For 9 crystals with the spinel structure, the lattice parameter a is not yet known. The crystal that reaches 8.0731 Å, within 0.1000 Å, is located by calculating the candidates successively with PET-OMat-S in UPET 0.3.1.

The mean atomic mass is already known for each candidate and is listed below:

| candidate | mean atomic mass (u) |
|---|---|
| Ge2SiN4 | 33 |
| Ni2AgTe4 | 105 |
| Mg2GeO4 | 26 |
| Mg2SiO4 | 20 |
| Ga2CdS4 | 54 |
| Co2NiSe4 | 70 |
| Mg2SnO4 | 33 |
| MgCo2S4 | 39 |
| Sc2CdSe4 | 74 |

The selection is guided by a trend found earlier for crystals with the spinel structure: those with a higher mean atomic mass tend to have a larger lattice parameter a. The first calculation concerns MgCo2S4, and the result is 9.7908 Å. This is too high, so a crystal with a lower mean atomic mass is taken next: Mg2SiO4, whose mean atomic mass is 20 u. It gives 8.1516 Å. Since this result is within the tolerance, the crystal in question is the one looked for.